We looked for the pressure that brings the density of AlInP2 (R3m) to 3.635 g/cm³, with a tolerance of 0.004 g/cm³, using MACE-MPA-0 in MACE. Our choice was restricted to the settings we could actually run, which were 0, 0.5, 1 and 2 GPa.

We started at 0 GPa and got 3.591 g/cm³. Our current value is too low. From physics we expect that pressure raises the density. Following that, we chose 0.5 GPa, and it gave 3.612 g/cm³. A linear estimate based on the last two runs gives about 1.05 GPa. We ran 1 GPa, as close to that as possible, and obtained 3.633 g/cm³. This is close enough to 3.635 g/cm³, and we are done after three runs.